The aim is to find the strain along [0001] under uniaxial stress that gives Al2GaSbP2 (P3m1) a mean nearest-neighbour distance of 2.407 Å, to within 0.001 Å. Runs with LDA in CP2K settle the question. Runs are available only at the following settings: 0, +1, +2 and +3 %.

The first calculation is done at 0 % and comes out at 2.390 Å. The value so far is too low. Since stretching a crystal usually moves its atoms apart, the next setting to try is +1 %, and it gives 2.398 Å. A linear estimate from the last two runs points to about +2.1 %. The run is made at +2 %, the nearest available setting, and yields 2.407 Å. This is close enough to 2.407 Å, so no further runs are needed.